### Search over biaxial strain in the (0001) plane for a wanted strain normal to the plane of MgPb2Se3 (P-3m1)

What biaxial strain in the (0001) plane brings the strain normal to the plane of MgPb2Se3 (P-3m1) to 1.10 %, within 0.20 %? This was settled by calculations with r2SCAN, using GPAW. The settings at which runs are possible are limited to -2.4, -1.2, +1.2 and +2.4 %.

At −2.4 %, the first run gave 2.16 %. The run so far gave a value that is too high, and a crystal that is stretched in a plane usually gets thinner across it. This points towards +1.2 %, which was run next and gave −1.08 %.

The last two runs, joined by a straight line, reach the target at about −1.2 %. The run at −1.2 %, the nearest available setting, gave 1.08 %. With this result the target of 1.10 % is reached within the tolerance, and the search was ended after three runs.